### Screening of sheets that contain selenium for a specified interlayer binding energy

To determine which of 11 sheets that contain selenium has an interlayer binding energy of 0.174 J/m² (tolerance 0.008 J/m²), successive LDA calculations were performed in Quantum ESPRESSO, one candidate at a time.

Prior calculations have established the layer spacing of all the candidates, and we summarise them as follows.

| candidate | form | layer spacing (Å) |
|---|---|---|
| MoSe2 | turned 180°, Se over a hollow | 6.48 |
| NbSe2 | turned 180°, Se over a hollow | 6.05 |
| ZrSeS | turned 180°, S over Zr | 5.91 |
| SnSe2 | parallel, Se over Sn | 6.12 |
| MoTeSe | turned 180°, Se over Te | 7.35 |
| PtTeSe | turned 180°, Te over Te | 5.27 |
| WSeS | turned 180°, S over W | 6.23 |
| Ga2TeSe | turned 180°, Te over a hollow | 7.92 |
| NbTeSe | turned 180°, Se over a hollow | 6.34 |
| PtSe2 | turned 180°, Se over a deeper Se | 5.23 |
| WSe2 | turned 180°, Se over a hollow | 6.57 |

The selection relied on a trend seen in earlier results for sheets that contain selenium, in which a larger layer spacing usually accompanies a lower interlayer binding energy.

The first candidate, NbTeSe, gave an interlayer binding energy of 0.363 J/m². Since the value was too high, Ga2TeSe was calculated next, its layer spacing of 7.92 Å being larger. The result was 0.163 J/m². To raise the value, a candidate with a smaller layer spacing was selected. MoTeSe, with 7.35 Å, gave 0.098 J/m². MoTeSe did not follow the expected trend and moved the result away from the target. Since the layer spacing evidently does not account for everything, further candidates were calculated. With the result below the target, the search moved to WSe2, whose layer spacing is smaller at 6.57 Å, and obtained 0.156 J/m². The result lies below the target. The next candidate, MoSe2, has a smaller layer spacing (6.48 Å) and gave 0.169 J/m². This crystal thus satisfies the target of 0.174 J/m² and concludes the search.